# Finding a crystal with a chosen maximum zone-centre phonon frequency without LO shift among crystals of space group P-3m1

Among 12 crystals of space group P-3m1, one with a maximum zone-centre phonon frequency without LO shift of 238.0 cm⁻¹ is wanted, to within 20.0 cm⁻¹. The maximum zone-centre phonon frequency without LO shift is obtained for each candidate in turn with PET-OMAD-S, using UPET. Previous calculations give the mean nearest-neighbour distance for each of the candidates. These values are set out in the table that follows.

```
candidate	mean nearest-neighbour distance (Å)
Cu2AuCl3	2.4893
GaIn2N3	2.2349
Ge3Sn	2.4986
Li2AuCl3	2.5754
SrCd2Sb2	2.9553
WMo3N4	2.1508
CaBe2Sb2	2.6134
HfTi2N3	2.1416
Ta4V6SiGe	2.5685
GaIn2S3	2.7152
Ge2Pb	2.5386
AgPt	2.7624
```

Earlier results for crystals of space group P-3m1 show that those with a larger mean nearest-neighbour distance mostly have a lower maximum zone-centre phonon frequency without LO shift. This trend, which holds for crystals of space group P-3m1, guides the choice of candidates.

First, SrCd2Sb2 is calculated, giving a maximum zone-centre phonon frequency without LO shift of 139.7 cm⁻¹.

Too low, so the search moves to a smaller mean nearest-neighbour distance. AgPt, at 2.7624 Å, yields 184.8 cm⁻¹.

A linear estimate from the last two results places the target at a mean nearest-neighbour distance of about 2.5349 Å. The nearest remaining candidate is Ge2Pb, at 2.5386 Å, which yields 244.7 cm⁻¹.

The crystal sought has therefore been found, after three runs.